**Finding the share of Bi replaced by Ge for a set lattice parameter a in Bi7Sb (R3m)**

This entry finds the share of Bi replaced by Ge at which the lattice parameter a of Bi7Sb (R3m) reaches 8.9312 Å, within 0.0090 Å. Calculations with PBE in Quantum ESPRESSO supply each value. Runs are possible at 0, 3.57, 7.14 and 14.29 % only.

At 7.14 %, the first calculation gives 8.9987 Å. That exceeds the target. To learn which way to go, a second run at 3.57 % follows and returns 9.0238 Å. By a linear estimate from the last two runs, the target lies at about 16.7 %. At the nearest setting, 14.29 %, the result is 8.9375 Å. This result is close enough to 8.9312 Å, and the search ends after three runs.